This search covered 12 crystals of space group P-3m1 and sought a Young's modulus of 434 GPa, within 3 GPa. Each candidate was calculated individually with PBEsol using Quantum ESPRESSO 7.5.

For each candidate, the mean nearest-neighbour distance had been obtained in earlier calculations. These values are shown below.

| candidate | mean nearest-neighbour distance (Å) |
|---|---|
| SrMg2Sb2 | 2.9557 |
| Sc3Ag2Ir | 2.8298 |
| BaMg2Sb2 | 3.0055 |
| Mg3P2 | 2.5786 |
| SrCa2N2 | 2.4601 |
| SrCa2As2 | 2.9669 |
| BaCd2As2 | 2.8397 |
| SrCa2P2 | 2.8931 |
| Y2O3 | 2.2575 |
| MgB2C2 | 1.7845 |
| BaCa2S3 | 2.8987 |
| Ba2CaF6 | 2.4766 |

Among crystals of space group P-3m1, a larger mean nearest-neighbour distance had mostly gone with a lower Young's modulus in earlier results, and this was used to select the next candidate. The search started with Mg3P2 and obtained 78 GPa. Since the value fell short of the target, the next candidate was chosen with a smaller mean nearest-neighbour distance. The calculation for MgB2C2 (1.7845 Å) yielded 434 GPa. The search among crystals ended here, as this candidate matched the target within the tolerance.